The question: at which pressure does the mean nearest-neighbour distance of MnNi2Ge (Heusler) reach 2.482 Å, within 0.003 Å? We answer it with SevenNet-0 calculations in SevenNet. Runs are possible only at 0, 2.5, 5, 7.5 and 10 GPa.

Starting at 0 GPa gives 2.510 Å. The current result is too high. We know that pressure usually brings the atoms closer together. So we move to 2.5 GPa. The result there is 2.495 Å. A straight line through the last two runs reaches the target at about 4.7 GPa. The nearest available setting is 5 GPa. It gives 2.481 Å. This is within the tolerance. The search ends after three runs.